For TiAl3O6 (R3), we look for the share of Al replaced by Ga at which the formation energy comes to -2.431 eV/atom within 0.040 eV/atom. All runs use PBEsol and are done in ABINIT. Runs can be done at 0, 33.3, 66.7 and 100 %, but not at any setting in between or beyond.

The search begins at 33.3 %, with a result of -2.697 eV/atom.

We are below the target, and with only one run we cannot say which way to go. Trying 66.7 % gives -2.409 eV/atom.

That meets the target of -2.431 eV/atom. The search is complete after two runs.

Exactly -2.431 eV/atom would correspond to about 64.1 %, interpolating between the runs.